For Al2Ga6TeSe7 (P3m1), the biaxial strain in the (10-10) plane giving a volume per atom of 25.666 Å³ within 0.040 Å³ is located with PBE+D3(BJ) calculations in GPAW. Runs exist for -1, -0.5, 0, +0.5 and +1 % and for no other setting.

We start at 0 %, which gives 25.234 Å³.

Because stretching a crystal usually gives it more volume, a value that is too low calls for +1 %. This gives 25.645 Å³.

The result matches the target of 25.666 Å³ within tolerance, and no further runs are needed.